### Screening crystals that contain sulfur for a specified minimum direct gap

Calculations with LAK in VASP 6.6.1 are used to find, among 12 crystals that contain sulfur, one whose minimum direct gap equals 1.0 eV within 0.1 eV. One candidate is calculated at a time. Structural relaxation was carried out separately, with PBEsol, before the properties were computed.

For every candidate, the mean atomic mass is available in advance, as shown here.

\begin{tabular}{lrr}
\hline
candidate & structure & mean atomic mass (u) \\
\hline
PbS & rock salt & 119.6 \\
SrLi4CS & P-6m2 & 22.8 \\
Zn3Hg3Se5S & P3m1 & 102.1 \\
Zn7Se2S5 & I-4m2 & 55.4 \\
AgBi2S3Cl & P2\_1/m & 93.9 \\
CdPb3S4 & R-3m & 107.8 \\
PtSnS & P2\_13 & 115.3 \\
LiLu4AlS8 & F-43m & 70.7 \\
Ta2S5 & Pmmn & 74.6 \\
LiLu4ScS8 & F-43m & 72.0 \\
Ag3PS4 & Pmn2\_1 & 60.4 \\
CsHSO4 & P2\_1/c & 32.9 \\
\hline
\end{tabular}

For crystals that contain sulfur, earlier results indicate that mean atomic mass and minimum direct gap mostly move in opposite directions. Candidates with a higher mean atomic mass are therefore expected to have a smaller minimum direct gap.

Zn7Se2S5 is taken first. Its minimum direct gap comes out as 2.9 eV. To bring the result down, a crystal with a higher mean atomic mass is chosen, namely AgBi2S3Cl at 93.9 u, and it yields 1.7 eV. On a straight line through the last two points, the target corresponds to a mean atomic mass of approximately 116.4 u. The nearest remaining crystal, PtSnS (115.3 u), gives 1.3 eV. As the result exceeds the target, the next candidate should have a higher mean atomic mass. PbS, with 119.6 u, yields 1.0 eV. The result is close enough to 1.0 eV, so this is the crystal that was looked for. The search took four runs.